### Data on TiTaMo4 (P2/m): biaxial strain in the (001) plane and the resulting density

The aim is to find the biaxial strain in the (001) plane at which the density of TiTaMo4 (P2/m) reaches 10.919 g/cm³, to within 0.020 g/cm³. The density is calculated with LDA in SIESTA 5.4.2. Calculations are available only at the following settings: -1.5, -0.75, 0, +0.75 and +1.5 %.

The search begins at 0 %, which gives 11.012 g/cm³.

As the result to date is too high, and because stretching a crystal usually lowers its density, the search moves to +0.75 %. This gives 10.932 g/cm³.

As this falls within the tolerance, the search is complete.